**Target mean nearest-neighbour distance for Na2NiO2 (Immm), varying the strain along [100] under uniaxial stress**

Target: a mean nearest-neighbour distance of 2.0584 Å for Na2NiO2 (Immm), within 0.0008 Å, to be reached by adjusting the strain along [100] under uniaxial stress. Runs use PBEsol in the unnamed plane-wave code. Possible settings: 0, +1, +2 and +3 % only.

Run one is at 0 % and gives 2.0481 Å. Next run: +2 %, chosen because the value is too low and stretching a crystal usually moves its atoms apart. It gives 2.0586 Å. Target reached within the tolerance after two runs, so no further runs are needed.